Searching crystals that contain boron for a chosen shear modulus

Candidate by candidate, PET-OMAD-S calculations in UPET 0.3.1 test 12 crystals that contain boron for a shear modulus within 5.00 GPa of 150.54 GPa.

Each candidate's volume per atom comes from earlier calculations and appears in the table below.

| candidate | volume per atom (Å³) |
|---|---|
| AlIn2BSb4 (Cm) | 28.37 |
| AlB2SbAs2 (P3m1) | 18.10 |
| KBC7 (Amm2) | 12.96 |
| B4PN3 (P-43m) | 7.31 |
| In3BSb4 (P-43m) | 29.57 |
| InBSb2 (R3m) | 25.15 |
| AlIn5B2P8 (Pm) | 20.77 |
| MgScB4 (Pmmm) | 9.63 |
| ScBN2 (Pna2_1) | 9.02 |
| NbVBC (R3m) | 10.35 |
| Al2GaBP2N2 (Pm) | 13.21 |
| LuY2B6 (R-3m) | 11.48 |

In earlier results for crystals that contain boron, candidates whose volume per atom is larger mostly have a shear modulus that is lower. This guides which one the search tries. For Al2GaBP2N2, the first candidate, the calculation returns 73.82 GPa. To raise the value, we try B4PN3, with a volume per atom of 7.31 Å³, which is smaller. It returns 238.98 GPa. Drawing a straight line through the latest two points, we expect the target at a volume per atom of about 10.47 Å³. NbVBC, with 10.35 Å³, is the nearest choice and returns 154.00 GPa. That matches the target of 150.54 GPa, and the search ends after three runs.